# Finding the biaxial strain in the (10-10) plane at which MgZn8CdSe10 (P3m1) reaches a given volume per atom

The question is at which biaxial strain in the (10-10) plane the volume per atom of MgZn8CdSe10 (P3m1) reaches 23.69 Å³, within 0.06 Å³. I answered it with PET-OMAD-S calculations in UPET. We can only run the calculations at -1.5, 0, +1.5 and +3 %.

The first setting is 0 %. The result is 23.28 Å³.

The value so far is too low. Since stretching a crystal usually gives it more volume, the next run was +1.5 %, which gave 23.68 Å³.

At +1.5 % the result, 23.68 Å³, meets the target of 23.69 Å³. That took two runs.